Searching crystals of space group P2/m for a target longitudinal speed of sound

One candidate at a time, MACE-MPA-0 calculations in MACE give the longitudinal speed of sound of 13 crystals of space group P2/m, with the aim of reaching 5.943 km/s within 0.100 km/s. Earlier calculations provide the volume per atom for every candidate, as listed in the table.

```
candidate    volume per atom (Å³)
NaLiIr2O4                   10.89
Al5Ag                       16.60
Cu2PdPtO4                   11.46
CrCoSn2                     18.16
Cu3AuSn4                    20.55
Y2Sc2AlInP6                 20.39
Pd5PtSn8                    22.09
Li2GaInO4                   10.23
PdPt5Sn8                    21.87
Nb12AlAgPt2                 17.66
TiMo3N4                      9.96
CoNiPdPt                    13.59
NbWMo2                      16.36
```

Since earlier results for crystals of space group P2/m show that those with a larger volume per atom mostly have a lower longitudinal speed of sound, the volume per atom of each candidate offered a guide to where its longitudinal speed of sound would lie.

Starting with Al5Ag, the calculation gives 5.234 km/s. The result lies below the target. The next candidate therefore has a smaller volume per atom: CoNiPdPt, at 13.59 Å³, which gives 4.977 km/s. The result for CoNiPdPt moved away from the target, against the rule of thumb, so the volume per atom is not all that counts. The search continues. With the value too low, a candidate with a smaller volume per atom follows. Li2GaInO4, whose volume per atom is 10.23 Å³, gives 5.899 km/s. This is the crystal sought, since its result meets the target of 5.943 km/s.